Let us find, among 15 crystals that contain lead, one whose bulk modulus is 74.14 GPa within 3.00 GPa. We calculate the candidates one by one with PET-OMat-S in UPET.

Here is the volume per atom of each candidate, taken from earlier calculations.

| candidate | volume per atom (Å³) |
|---|---|
| Mn2Al2GaPb (P4mm) | 17.0 |
| YCoPb5 (P4/mmm) | 26.8 |
| CsPbCl3 (cubic perovskite) | 37.7 |
| Ba2SnPbS4 (P2_1) | 31.6 |
| BaSr3Pb4 (Cm) | 39.0 |
| Ba3Mn4PbO12 (P-3m1) | 13.2 |
| Pb2Se3S (R-3m) | 29.2 |
| Si5Pb3 (Pmm2) | 27.5 |
| La2SnPbS6 (P2_1/c) | 25.8 |
| LaSn2Pb (P4/mmm) | 28.9 |
| Na6WPbO8 (P2) | 13.2 |
| Pb2SeS (P4/mmm) | 28.6 |
| CdNi2Pb (P-6m2) | 18.1 |
| GePb3C2 (Pm) | 23.5 |
| Pd5Pb3 (Pbam) | 19.5 |

For crystals that contain lead, earlier results show the volume per atom and the bulk modulus mostly moving in opposite directions, so a larger volume per atom suggests a lower bulk modulus. That guides our choice.

Our first calculation is for CsPbCl3, and it gives a bulk modulus of 21.92 GPa. Being below the target, the result points to a smaller volume per atom. For Pd5Pb3 (volume per atom 19.5 Å³), the calculation gave 73.35 GPa. That matches the target of 74.14 GPa, so the search ends with this crystal.